At what biaxial strain in the (0001) plane does the density of SiSe2 (P3_121) reach 4.128 g/cm³, within 0.007 g/cm³? Calculations with PBEsol in VASP 6.6.1 are used to answer this. Calculations are available at the following settings only: -1, -0.5, 0, +0.5 and +1 %.

Starting at +1 %, one obtains 4.094 g/cm³. The value so far is too low. Since stretching a crystal usually lowers its density, the next setting is 0 %, which gives 4.168 g/cm³. The straight line through the two most recent results meets the target at about +0.54 %. The nearest possible setting is +0.5 %, and it gives 4.131 g/cm³. The target of 4.128 g/cm³ is met at +0.5 %, with 4.131 g/cm³, after three runs.

The complete sequence of runs is tabulated below.

| strain (%) | density (g/cm³) |
|---|---|
| 1 | 4.094 |
| 0 | 4.168 |
| 0.5 | 4.131 |